## Search over number of layers for a chosen band gap of MoS2 (P6_3/mmc)

This section searches for the number of layers at which MoS2 (P6_3/mmc) has a band gap of 1.740 eV, within 0.009 eV. The runs use non-SCC DFTB+LJ in DFTB+ 25.1. For the crystal structures, a prior relaxation with r2SCAN+D3(BJ) was used. The data set covers 1, 2, 3 and 5 layers and no intermediate settings.

The search opens with a run at 3 layers, which gives 1.772 eV. Too high so far. A single point cannot tell which way the value moves, so another run is made at 5 layers, giving 1.741 eV. The run at 5 layers meets the target with 1.741 eV. In total, two runs were needed.